Among 12 crystals that contain silicon, we look for a minimum direct gap of 0.920 eV, to within 0.100 eV, running optB88-vdW in CP2K 2026.2 for one candidate after another. Relaxation of the structures had been done with PBEsol ahead of these runs. Already known for every candidate is its mean atomic mass, given here.

| candidate | mean atomic mass (u) |
|---|---|
| Ti2Pt2SiGe (R3m) | 97.77 |
| SiGe (C2/m) | 50.36 |
| TiSiC2 (R3m) | 24.99 |
| SiGeN2O (P2_1) | 28.95 |
| SiC (R3m) | 20.05 |
| SiGe (wurtzite) | 50.36 |
| KAlSiO4 (P6_3) | 22.59 |
| Si4SnC5 (P3m1) | 29.11 |
| RuSi (P2_13) | 64.58 |
| SiGe (Cc) | 50.36 |
| FeSi (P2_13) | 41.97 |
| SiGe (zinc blende) | 50.36 |

Earlier results for crystals that contain silicon show that those with a higher mean atomic mass mostly have a smaller minimum direct gap. This guides the choice.

With SiGeN2O as the starting point, the result is 3.767 eV. Too high. Turning to a higher mean atomic mass, the next candidate is RuSi (64.58 u), which gives 0.332 eV. With the value too low, SiGe (C2/m) is tried next for its lower mean atomic mass of 50.36 u. Result: 0.889 eV. This crystal is the one sought, matching 0.920 eV. The search ends after three runs.